At which share of Al replaced by B does the lattice parameter a of AlN (wurtzite) reach 2.5355 Å, within 0.0300 Å? Calculations with PBEsol in VASP 6.6.1 answer this. The choice is limited to 0, 16.7, 66.7, 83.3 and 100 %, since these are the only settings at which runs can be made.

At 66.7 %, the first run yields 2.7529 Å. This is too high. With only one run, the direction is not yet known, so a second run is made at 16.7 %. It gives 3.0296 Å. Going in the other direction, the next run at 83.3 % gives 2.6513 Å. The last step went the right way but not far enough, so the next run is at 100 %, further on. It gives 2.5424 Å. This is close enough to the target to fall within the tolerance, and the search finishes with four runs.